We want the volume per atom of CuH2SO5 (P-1) to be 10.04 Å³, give or take 0.03 Å³. The setting we change is the biaxial strain in the (100) plane. Each run is a PBEsol calculation in VASP. The calculations can be done at -0.8, 0, +0.8 and +1.6 %. No other settings are available.

Our first setting is 0 %. It gives 9.85 Å³. With the value too low, we look to what we know: stretching a crystal usually gives it more volume. This points to +1.6 %, which gives 10.12 Å³. The linear estimate from the last two runs is about +1.13 %. The nearest setting is +0.8 %. There we get 9.99 Å³. The target of 10.04 Å³ is bracketed by +0.8 % and +1.6 %, which are neighbouring settings. Both results still fall outside the tolerance. We report +0.8 % as the closest, with 9.99 Å³. If we draw a straight line between the two results, the target sits at about +1.11 %.